A Grüneisen parameter of 0.72, within 0.01, is the target for a search among 12 crystals of space group I-4m2 that contain sulfur. The calculations use PBEsol in VASP, one candidate after another. The Debye temperature of each candidate is known from earlier calculations and is listed below.

\begin{tabular}{lr}
\hline
candidate & elastic Debye temperature (K) \\
\hline
BeCd2Te2S & 220.39 \\
ZnCd2Te2S & 195.92 \\
Cd3Te2S & 172.92 \\
Zn2CdSe2S & 251.41 \\
MgCd2Te2S & 178.91 \\
Mg2CdS3 & 283.22 \\
Zn3Te2S & 252.21 \\
Zn2HgSe2S & 227.57 \\
Be2CdS3 & 424.00 \\
CdHg2S3 & 178.89 \\
ZnCd2S3 & 251.49 \\
Zn2CdS3 & 296.64 \\
\hline
\end{tabular}

Among crystals of space group I-4m2 that contain sulfur, a higher Debye temperature has mostly gone with a larger Grüneisen parameter in earlier results, and the search uses this as a guide.

Starting with Mg2CdS3, the result is 0.48. Since the value lies below the target, Be2CdS3 is chosen next for its higher Debye temperature of 424.00 K. It yields 0.78. The result is too high. A crystal with a lower Debye temperature follows, Zn2CdS3 at 296.64 K, and gives 0.72. This crystal meets the target of 0.72 within the tolerance and is the one that was looked for.